For Si3GeO8 (P-4m2), find the pressure at which the lattice parameter a comes to 5.25 Å within 0.01 Å. Each run is a calculation with PBE in VASP. Only the following settings are available: 0, 3, 6 and 9 GPa.

At 0 GPa, the first run gives 5.36 Å. So far the result is too high, and pressure usually shortens the lattice parameters. This points to 6 GPa as the next setting. It gives 5.28 Å. Next comes 9 GPa, the available setting nearest to 8.3 GPa, where a straight line through the last two runs reaches the target. It gives 5.25 Å. That result is close enough to the target of 5.25 Å, and the search stops after three runs.